In-plane stress of VSeS (P3m1) as a function of biaxial strain in the (0001) plane

Calculations with PBE+D3(BJ) in VASP were used to determine the biaxial strain in the (0001) plane at which the in-plane stress of VSeS (P3m1) reaches −1.705 GPa, within 0.400 GPa. No settings other than -2, -1, +1 and +2 % were considered in the calculations.

At +1 %, the first run yields 1.851 GPa.
The next run used −1 %, which gave −1.938 GPa. This setting was chosen on the side indicated by physics, since more stretching needs more tensile stress and the preceding value was too high.
This value lies within the tolerance, so the search was concluded after two runs.